There are 12 crystals that contain antimony to choose from. The aim is a density of states near the Fermi level of 0.31 states/eV per atom, within 0.01 states/eV per atom. Candidates are calculated one after the other with PBE+D3(BJ) in Quantum ESPRESSO. The mean atomic mass of all candidates is already available. It is listed below.

```
candidate   structure  mean atomic mass (u)
Al2B2SbN3        Pmm2                 29.92
CuSbBr2F2        P4mm                 63.85
GaCuSb2Te5       P3m1                112.75
AlB3Sb4         P-6m2                 68.31
CuSbSe2          P4mm                 85.81
AlB3Sb4          Imm2                 68.31
Ba3Sb           Fm-3m                133.44
Ga2B2SbN3        Pmm2                 40.61
GaSb3Te5S         R3m                110.51
GaCuSb2Se5       P3m1                 85.74
SnSbF           P-6m2                 86.49
InBSbAs           R3m                 80.58
```

We use a rule from earlier results for crystals that contain antimony. In these crystals, the density of states near the Fermi level mostly rises with the mean atomic mass. So a higher mean atomic mass points to a higher density of states near the Fermi level.

We start with Ba3Sb. The calculation gives 1.53 states/eV per atom.

This result is too high. A crystal with a lower mean atomic mass is tried next. That is Ga2B2SbN3, with a mean atomic mass of 40.61 u. It gives 0.13 states/eV per atom.

By a straight line through the last two results, the target lies near a mean atomic mass of 52.55 u. We take CuSbBr2F2, whose mean atomic mass of 63.85 u is closest among those left. It gives 0.11 states/eV per atom.

With CuSbBr2F2, the value moved the wrong way. The rule of thumb does not hold here. The mean atomic mass alone does not decide the result. We continue. Since the result is too low, the next candidate has a higher mean atomic mass. It is InBSbAs, whose mean atomic mass is 80.58 u. The calculation gives 0.37 states/eV per atom.

The result is too high. The search moves to a lower mean atomic mass. The next candidate is AlB3Sb4 (P-6m2), at 68.31 u. It yields 0.32 states/eV per atom.

The value meets the target of 0.31 states/eV per atom. The search ends with this crystal.